The question is which of 13 crystals that contain lithium has an effective hole mass of 1.01 mₑ, within 0.08 mₑ. The effective hole mass is calculated with LDA in GPAW, one candidate at a time. For each candidate, the band gap had already been calculated. These values are as follows.

| candidate | structure | band gap (eV) |
|---|---|---|
| Li4ClF3 | Pm-3m | 7.52 |
| Li2GaInTe4 | I-4 | 1.65 |
| Na5LiS6 | Amm2 | 0.51 |
| Li3P | P6_3/mmc | 0.53 |
| NaLi2As | Heusler | 1.02 |
| NaLi2Bi | Heusler | 0.35 |
| LiGa2CuTe4 | I-4 | 0.92 |
| LiAlTe2 | I-42d | 2.18 |
| BaSr3Li4P4 | C2/m | 0.98 |
| Li3HF2 | C2/c | 6.10 |
| LiAlBr4 | Cmmm | 2.28 |
| Li2PtH4 | I4/mmm | 1.51 |
| LiHF2 | R-3m | 8.12 |

The choice was guided by earlier results for crystals that contain lithium, in which a larger band gap usually accompanied a larger effective hole mass. The initial candidate, Na5LiS6, has a calculated effective hole mass of 0.86 mₑ. The value being too low, the search turns to LiGa2CuTe4, which has a larger band gap (0.92 eV). Its calculated value is 0.23 mₑ. The outcome for LiGa2CuTe4 runs counter to the expected trend, so the band gap cannot be the sole guide. As the value is below the target, LiAlBr4 is chosen next for its larger band gap of 2.28 eV, and it gives 0.97 mₑ. This crystal is therefore the one that was sought, and the search ended there.